Selecting from crystals that contain indium by band gap

The task is to find, among 13 crystals that contain indium, one whose band gap is 1.89 eV within 0.09 eV. Calculations use LDA in GPAW, one crystal at a time. The structures used here were relaxed with PBEsol in advance.

The mean atomic mass of each candidate is already known:

| candidate | structure | mean atomic mass (u) |
|---|---|---|
| GaInSbAs | R3m | 95 |
| InBi | Immm | 162 |
| VIn2PO8 | Amm2 | 37 |
| Al3InO6 | Pm | 29 |
| Al4In6SbAs8P | P1 | 77 |
| YInMoGeS8 | I-4m2 | 52 |
| InAlN2 | P3m1 | 42 |
| In6WO12 | R-3 | 56 |
| InSb | I-4m2 | 118 |
| ScAl2InO6 | Imm2 | 31 |
| LiInSe2 | I4_1/amd | 70 |
| InCu | P3m1 | 89 |
| Ga2In3N5 | Cm | 55 |

Guide for crystals that contain indium, from earlier results: a higher mean atomic mass mostly comes with a smaller band gap.

The search starts with Al4In6SbAs8P, which gives 0.29 eV. Below the target. A lower mean atomic mass is tried with Al3InO6 (29 u), which gives 1.94 eV. This is the crystal the search was for, and no further candidate is checked.